The share of Rh replaced by Ag is sought at which the heat capacity at 300 K of ScRh (CsCl type) comes to 25.22 J/(K·mol of atoms), within 0.02 J/(K·mol of atoms). The heat capacity at 300 K is calculated with PBEsol in VASP 6.6.1. Runs can be made only at 0, 25, 50, 75 and 100 %.

At 25 %, the first run gives 24.39 J/(K·mol of atoms). The value is too low. One run does not give the direction, so a second run follows at 0 %: 23.64 J/(K·mol of atoms). Estimate (straight line, last two runs): 53 %. Available setting closest to it: 50 %, with 24.79 J/(K·mol of atoms). By a straight line through the last two points, the target lies at about 69 %. Next run at 75 %, the nearest possible setting, gives 25.18 J/(K·mol of atoms). Continuing in the same direction, to 100 %: 25.23 J/(K·mol of atoms). This is close enough to the target, and the search ends here after five runs.